I look among 14 crystals that contain tin for one with a band gap of 1.13 eV within 0.20 eV, calculating each candidate in turn with PBE0 in VASP. The crystal structures had been relaxed with r2SCAN before these calculations. I already have the mean atomic mass for every candidate, as listed here.

| candidate | structure | mean atomic mass (u) |
|---|---|---|
| Ca12SiSn3O4 | Im-3m | 46.46 |
| Sr2TiSnO6 | P4/mmm | 43.78 |
| HfSnSe2S2 | C2 | 86.54 |
| Ti2SnPb3O9 | Cm | 65.34 |
| ZnSnSb2 | I-42d | 106.90 |
| Li4Mg2Sn2SeS7 | P1 | 38.57 |
| CaSnO3 | cubic perovskite | 41.36 |
| TiSnPb2O6 | P4/mmm | 67.70 |
| GeSnSeS3 | Ima2 | 61.08 |
| Ba2TiSnO6 | Amm2 | 53.72 |
| Hf2GeSnO8 | Cm | 56.36 |
| Ba2SnPbO6 | Fm-3m | 69.66 |
| Si2GeSnO8 | P3m1 | 31.29 |
| Hf2Sn2TeSe4S3 | P1 | 94.51 |

My choice was guided by earlier results for crystals that contain tin. In these, a higher mean atomic mass mostly comes with a smaller band gap.

The first candidate is CaSnO3, with a band gap of 4.29 eV. Too high, so next comes HfSnSe2S2 with a higher mean atomic mass of 86.54 u, giving 2.72 eV. Since the value is above the target, I choose ZnSnSb2, whose mean atomic mass is higher at 106.90 u. Its result is 1.18 eV. This is the crystal I was looking for.